**Screening films that contain indium for a given surface energy**

Target: a surface energy of 0.472 J/m², within 0.050 J/m². Candidates: 13 films that contain indium. Method: r2SCAN in the unnamed code, one candidate per run. From earlier calculations, the mean nearest-neighbour distance is known for each candidate. The values are:

```
candidate           crystal structure    film  mean nearest-neighbour distance (Å)
Ti3In3Ir2(10-10)                P-62m  19.0 Å                               2.6902
Sc4InN5(110)                   I4/mmm   6.8 Å                               2.2059
InP(110)                  zinc blende  22.8 Å                               2.5445
MgIn3(100)                     I4/mmm   4.6 Å                               3.1486
Ga2In3As3P2(11-20)                R3m   8.2 Å                               2.4666
InCl(001)                        Cmcm  11.3 Å                               2.7994
AlInP2(11-20)                    P3m1  18.0 Å                               2.4013
In2Ge2O7(110)                    C2/m  10.5 Å                               1.8204
GaIn4Sb5(100)                   I-4m2   9.3 Å                               2.7759
GaIn3P4(010)                       Cm   8.2 Å                               2.4384
GaIn(110)                   CsCl type   7.5 Å                               3.0466
In5Sb2P3(11-20)                   R3m   8.7 Å                               2.6192
ScAlIn2N4(010)                     Cm   6.8 Å                               1.9544
```

Earlier results for films that contain indium show that those with a larger mean nearest-neighbour distance mostly have a lower surface energy. This guides the choice of candidates. The calculation for In2Ge2O7(110) comes first and yields 0.972 J/m². The result exceeds the target. Next comes Sc4InN5(110), whose mean nearest-neighbour distance is larger at 2.2059 Å. Result: 1.260 J/m². Contrary to the rule of thumb, Sc4InN5(110) lies further from the target. Factors other than the mean nearest-neighbour distance play a part. The search goes on. Since the value is above the target, the search moves to a larger mean nearest-neighbour distance. InCl(001), at 2.7994 Å, yields 0.146 J/m². A straight line through the last two results puts the target at a mean nearest-neighbour distance of about 2.6257 Å. Of the remaining candidates, In5Sb2P3(11-20) comes nearest (2.6192 Å) and gives 0.476 J/m². This matches 0.472 J/m² within the tolerance. The search ends here.